For KBiF6 (P4_2/mcm), the task is to find the pressure at which the density equals 5.2 g/cm³ to within 0.1 g/cm³. The runs below are PBEsol calculations done in VASP. The set of allowed settings is limited to 0, 2, 4 and 8 GPa.

We start at 4 GPa. This gives 4.8 g/cm³.

To correct a value that is too low, we use the fact that pressure raises the density. This leads to 8 GPa, and the run gives 5.2 g/cm³. This is within the tolerance, so the search ends after two runs.